# Finding the share of Ge replaced by Si that gives Ge (diamond) a set volume per atom

At which share of Ge replaced by Si does the volume per atom of Ge (diamond) come to 21.91 Å³, within 0.10 Å³? We find out with Tersoff in LAMMPS 22 Jul 2025. We restrict the search to the settings we can compute, which are 0, 25, 50, 75 and 100 %.

Run one uses 100 % and yields 20.04 Å³. With the first run placed at the extreme end of the range and its result too low, the search could only move in one direction. 75 % was therefore tried next, giving 20.64 Å³. The linear estimate from the last two runs is about 22 %. The nearest setting we can use is 25 %. The result is 21.93 Å³. This is close enough. We end the search here.

For reference, the table collects all runs in order.

| share replaced (%) | volume per atom (Å³) |
|---|---|
| 100 | 20.04 |
| 75 | 20.64 |
| 25 | 21.93 |